**Finding the biaxial strain in the (001) plane that gives La2TeO2 (I4/mmm) a set mean nearest-neighbour distance**

At which biaxial strain in the (001) plane does the mean nearest-neighbour distance of La2TeO2 (I4/mmm) come to 2.644 Å, within 0.002 Å? We find out with PBE in VASP 6.6.1. We can run the calculation only at -2, -1, 0, +1 and +2 %.

The first run, at 0 %, gives 2.632 Å.

Here stretching a crystal usually moves its atoms apart. Our result is too low, so +1 % is the sensible next step. It yields 2.643 Å.

This is close enough. We end the search here.